**Biaxial strain in the (001) plane required for a target minimum direct gap in Al2Os (I4/mmm)**

The question addressed is at which biaxial strain in the (001) plane the minimum direct gap of Al2Os (I4/mmm) comes to 1.34 eV, within 0.01 eV. It is answered with r2SCAN calculations in the unnamed code. The available settings are limited to -1.6, -0.8, 0, +0.8 and +1.6 %.

The search is started at 0 %, where 1.46 eV is obtained.
This is too high, and one run does not show which way to go, so a second run is made at +1.6 %. It gives 1.34 eV.
The tolerance is met, and the search is concluded after two runs.